**Searching crystals that contain indium for a crystal with the wanted elastic constant C12**

The question is which of 15 crystals that contain indium has an elastic constant C12 of 28.86 GPa, within 3.00 GPa. I calculate the elastic constant C12 with MACE-MPA-0 in MACE 0.3.16, one candidate at a time.

The table below lists the mean nearest-neighbour distance of each candidate from earlier calculations.

| candidate | structure | mean nearest-neighbour distance (Å) |
|---|---|---|
| In3SbAs2 | P3m1 | 2.7098 |
| YGa4InN6 | P3m1 | 2.0010 |
| In2Au4Pd3Sb3 | P3m1 | 2.7459 |
| AlInBAs3 | P3m1 | 2.3368 |
| InAu2Sn2Pb | R3m | 2.9238 |
| GaIn2Cu3O6 | P-3m1 | 1.9327 |
| Ga2InBiO6 | P-3m1 | 2.0338 |
| LiMg2In2Pd3 | P-4m2 | 2.7970 |
| LaIn2Sn | P4/mmm | 3.3369 |
| ScInPdPt | F-43m | 2.8551 |
| Al2In3As3P2 | R3m | 2.5110 |
| In2CuAsSe2 | I-4m2 | 2.5571 |
| In2CdO4 | spinel | 2.2168 |
| In3SbN2 | I-4m2 | 2.3245 |
| Sc2Hf2InN5 | R-3m | 2.2813 |

Earlier results for crystals that contain indium show that those with a larger mean nearest-neighbour distance mostly have a lower elastic constant C12, and I use that to guide the choice.

For GaIn2Cu3O6, the first candidate, the elastic constant C12 comes out at 80.59 GPa. That is too high, so I take a crystal with a larger mean nearest-neighbour distance next: In2CuAsSe2, whose mean nearest-neighbour distance is 2.5571 Å. It gives 27.18 GPa. It falls within the tolerance, so this crystal is the one, found after two runs.